Finding the biaxial strain in the (0001) plane that gives BeO (wurtzite) the wanted Poisson's ratio

Question: at which biaxial strain in the (0001) plane does BeO (wurtzite) reach a Poisson's ratio of 0.2256, to within 0.0009? The answer comes from PBEsol calculations run in Quantum ESPRESSO. The available runs cover -1.5, -1, -0.5 and 0 %, and nothing in between or beyond.

The first run, at -1 %, gives 0.2239. That is too low, and one run doesn't show which way to go, so a second run follows at -0.5 %. It gives 0.2194. The last step went the wrong way, so the next run is on the other side, at -1.5 %. It gives 0.2283. No setting hits the target of 0.2256. The results for -1.5 % and -1 %, which are neighbours, lie on either side of it, but neither is within the tolerance. The closer of the two is -1 %, with 0.2239. A straight line between the two results reaches the target at about -1.19 %.